We want the biaxial strain in the (100) plane at which AlGa5N6 (Cm) has a density of 5.23 g/cm³, with a tolerance of 0.02 g/cm³. Each run is an RPBE calculation in SIESTA. Runs can be done at 0, +1.5, +3 and +4.5 %, and at no other setting.

Run 1 is at 0 % and gives 5.34 g/cm³. The next run uses +3 % and gives 5.12 g/cm³. This choice follows from two facts: the value so far is too high, and stretching a crystal usually lowers its density.

The linear estimate from the last two runs is about +1.5 %. At +1.5 %, the nearest available setting, the result is 5.23 g/cm³. No further runs are needed, because this value is within the tolerance. In total, the search took three runs.

Here are all the runs from the steps above, in the order in which they were made.

```
strain (%)  density (g/cm³)
0                      5.34
3                      5.12
1.5                    5.23
```